Target: a maximum gap near the Fermi level of 1.3 eV, within 0.1 eV, among 13 point defects in crystals that contain bismuth. Calculations are HSE06 in the unnamed plane-wave code, one candidate per run. Listing the change in volume per atom of each candidate, taken from calculations done before:

| candidate | crystal structure | defect | change in volume (%) |
|---|---|---|---|
| Pt2Bi2O7 | Fd-3m | As-doped, cell of 44 atoms | 0.027 |
| SrAgBiSe3 | P2_1/m | Sn-doped, cell of 24 atoms | -0.731 |
| BiSeO | I4/mmm | P-doped, cell of 30 atoms | -0.485 |
| LaBi2IO4 | P4/mmm | Mg-doped, cell of 32 atoms | 2.348 |
| Al4Bi2O9 | Pbam | Ti-doped, cell of 30 atoms | -0.860 |
| Zn2BiSbO6 | R-3 | Se-doped, cell of 30 atoms | 8.429 |
| BiVO4 | I4_1/a | P-doped, cell of 24 atoms | 7.319 |
| InBiO3 | R3c | Tl-doped, cell of 40 atoms | 0.953 |
| LiRuBi2O6 | P2_1/c | Sn-doped, cell of 40 atoms | -0.016 |
| MgBi2O6 | P4_2/mnm | Ti-doped, cell of 36 atoms | -1.747 |
| SrBi2O6 | P-31m | Se-doped, cell of 27 atoms | 4.696 |
| Bi2SeO2 | I4/mmm | Al-doped, cell of 25 atoms | -0.103 |
| AlCdBiTe | R3m | Se-doped, cell of 28 atoms | -1.408 |

For point defects in crystals that contain bismuth, earlier results suggest that when the change in volume per atom is larger, the maximum gap near the Fermi level is mostly larger as well. That guides my next pick. Starting with Ti-doped Al4Bi2O9, I get a maximum gap near the Fermi level of 2.6 eV. Too high. I moved to Ti-doped MgBi2O6, whose change in volume per atom is smaller (-1.747 %), and got 1.3 eV. This is within tolerance, so the search ends here after two runs.